Among 9 crystals of space group R-3c, the search looks for one with a minimum direct gap of 4.52 eV (within 0.10 eV). Each candidate is calculated separately with HSE06 in VASP. The crystal structures had been relaxed with PBEsol before these calculations were made.

For every candidate, the mean atomic mass is already known. It is given in the following table.

```
candidate	mean atomic mass (u)
YAlO3	32.8
AlGaO3	28.9
InF3	43.0
ScBO3	20.8
Bi2O3	93.2
MgCO3	16.9
LaCrO3	47.8
LiNbO3	29.6
Ba4HfO6	74.9
```

Among crystals of space group R-3c, earlier results suggest that the minimum direct gap mostly falls as the mean atomic mass rises. The search uses this to choose the next candidate.

1. The first candidate is Bi2O3, and its minimum direct gap comes out as 3.54 eV.
2. Too low, so the next choice is Ba4HfO6, whose mean atomic mass is lower (74.9 u). The result is 4.57 eV.

This is the crystal that was looked for, found after two runs.